This search asks at which thickness of a film with (11-20) faces the work function of WMoN2 (P3m1) reaches 4.478 eV, within 0.007 eV. LDA calculations in the unnamed code answer it. The data set contains runs at 4.3, 5.8, 7.2 and 8.7 Å only.

We start at 5.8 Å and obtain 4.426 eV.

That is too low, and one run does not show which way to go, so a second run follows at 8.7 Å. It gives 4.480 eV. That matches the target of 4.478 eV within the tolerance, and the search ends after two runs.